The aim is to locate the biaxial strain in the (001) plane for which the density of Si3GeC2 (Cc) comes to 3.927 g/cm³ within 0.020 g/cm³, using r2SCAN in VASP. The choice is restricted to -2.4, -1.2, 0, +1.2 and +2.4 %, since those are the only settings at which runs can be made.

A first calculation at 0 % comes out at 3.775 g/cm³. Because stretching a crystal usually lowers its density, a result that is too low points toward -2.4 %. Running that setting gives 3.939 g/cm³. That meets the target within the tolerance, so we can stop here. If the value is to be 3.927 g/cm³ exactly, interpolation between the runs gives about -2.22 %.